We search 11 crystals of two elements for one with a longitudinal speed of sound of 7.5 km/s, give or take 0.2 km/s, running optB88-vdW in CP2K for one candidate at a time.

The table below gives the mean atomic mass, known in advance, for each candidate.

```
candidate,structure,mean atomic mass (u)
NbAs,I4_1md,83.9
PtP2,Pa-3,85.7
TiB,rock salt,29.3
AlP,zinc blende,29.0
ReO3,ReO3 type,58.6
YCd,CsCl type,100.7
WMo,CsCl type,139.9
LiAu2,CdI2 type,133.6
InNi,CsCl type,86.8
AuPt,P4/mmm,196.0
AlRu,CsCl type,64.0
```

Earlier results for crystals of two elements show that those with a higher mean atomic mass mostly have a lower longitudinal speed of sound. This guides the choice of candidates. The calculation for LiAu2, our first pick, gives 3.0 km/s. That is too low, so we move to a crystal with a lower mean atomic mass: AlP, at 29.0 u. It gives 8.0 km/s. A straight line through the last two results puts the target at a mean atomic mass of about 39.5 u. Of the candidates left, TiB comes nearest (29.3 u) and gives 8.2 km/s. TiB goes the wrong way despite its mean atomic mass. The mean atomic mass alone does not decide the outcome, and the search goes on. We need a lower value and turn to ReO3, with a higher mean atomic mass of 58.6 u. It returns 7.6 km/s. That settles it. This crystal is the one sought, found after four runs.